# Searching among crystals that contain lithium for a crystal with a chosen minimum direct gap

Calculations at the SCAN level in GPAW 26.7.0 are used here to find, one by one, which of 9 crystals that contain lithium has a minimum direct gap of 1.666 eV, within 0.100 eV. These results rest on structures relaxed earlier with PBE+D3(BJ). For all candidates the mean atomic mass is known in advance, as the table shows.

| candidate | structure | mean atomic mass (u) |
|---|---|---|
| LiSbO2 | P4mm | 40.17 |
| LiH2N | P4_2/ncm | 5.74 |
| LiH2N | Fddd | 5.74 |
| LiH2N | Pccn | 5.74 |
| LiAsO2 | P4mm | 28.46 |
| LiLaO2 | P4/mmm | 44.46 |
| LiH2N | I-4 | 5.74 |
| Li2As3 | C2/m | 47.73 |
| LiH2N | P-42_1m | 5.74 |

For crystals that contain lithium, earlier results indicate that minimum direct gap mostly falls where mean atomic mass is higher. The search uses this to pick candidates.

Starting with LiH2N (Fddd), the calculation gives 4.024 eV. Since the result is too high, LiSbO2 is chosen next for its higher mean atomic mass of 40.17 u, and it gives 1.745 eV. With this result the crystal that was looked for has been found.